The goal is a maximum zone-centre phonon frequency without LO shift of 319 cm⁻¹, within 5 cm⁻¹, and the candidates are 10 crystals that contain cobalt. Calculations with PBEsol in VASP 6.6.1 are done for one candidate at a time. From earlier calculations, the mean nearest-neighbour distance is already known for each candidate. The values are as follows.

```
candidate      structure  mean nearest-neighbour distance (Å)
TiCoAs      half-Heusler                                2.398
Fe2CoNi             Pmmm                                2.472
Co3Au         Cu3Au type                                2.575
CoSn2             I4/mcm                                2.702
ZrCo3         Cu3Au type                                2.605
CoNiRu2Si4          Cmmm                                2.464
NaLiCo2O4           Pmm2                                1.933
Co2Ag             I4/mmm                                2.443
CoNiCu2             P4mm                                2.443
In2CoCu           P4/mmm                                2.699
```

The selection is guided by a trend seen in earlier results for crystals that contain cobalt: a larger mean nearest-neighbour distance mostly comes with a lower maximum zone-centre phonon frequency without LO shift. First, CoNiRu2Si4 is calculated, giving 366 cm⁻¹. That is too high. A candidate with a larger mean nearest-neighbour distance is needed, so Co3Au (2.575 Å) comes next and gives 238 cm⁻¹. A linear estimate puts the target at a mean nearest-neighbour distance of about 2.505 Å. Of the remaining crystals, Fe2CoNi comes closest with 2.472 Å, and its calculation gives 313 cm⁻¹. Summary of the search: no match was found. The mean nearest-neighbour distance of the wanted crystal is expected to lie between 2.464 Å and 2.472 Å, based on the values obtained so far and the selection rule. The untried candidates all fall outside this range. The closest computed value is 313 cm⁻¹, for Fe2CoNi.